Biaxial strain in the (100) plane required for a given strain normal to the plane of TiTa (P4/nmm)

This entry determines the biaxial strain in the (100) plane at which the strain normal to the plane of TiTa (P4/nmm) reaches 1.84 %, within 0.40 %, using PBEsol calculations in VASP. Of all possible settings, only -3, -1.5, +1.5 and +3 % are covered by calculations.

Starting at +1.5 % yields -1.73 %. The value so far is too low. Since a crystal that is stretched in a plane usually gets thinner across it, the next setting is -1.5 %, on the side this points to. It gives 1.91 %. The search is complete after two runs, since the result lies within the tolerance.